Calculations with LDA in VASP were made one candidate at a time to find which of 10 crystals of space group P4/mmm that contain palladium had a mean nearest-neighbour distance of 2.8181 Å, with a tolerance of 0.0090 Å.

The mean atomic mass of each candidate was already known and is listed in the following table.

| candidate | mean atomic mass (u) |
|---|---|
| In4CuPd | 105 |
| Ag3Pd2 | 107 |
| Fe2Pd4SiGe | 80 |
| Fe4Co3Pd | 63 |
| FeCo2Pd | 70 |
| FePd6Sb | 102 |
| In4CoPd | 104 |
| HgPd | 154 |
| Au3Pd2 | 161 |
| Cu3Pd2 | 81 |

Previous results had indicated that, among crystals of space group P4/mmm that contain palladium, a higher mean atomic mass usually meant a larger mean nearest-neighbour distance, and candidates were chosen with this in view.

1. The first crystal calculated was Ag3Pd2. Its mean nearest-neighbour distance came out at 2.7076 Å.
2. The result fell short of the target, and a candidate with a higher mean atomic mass was chosen, HgPd at 154 u. This gave 2.8168 Å.

This result met the target of 2.8181 Å within the tolerance, so the crystal sought had been identified after two runs.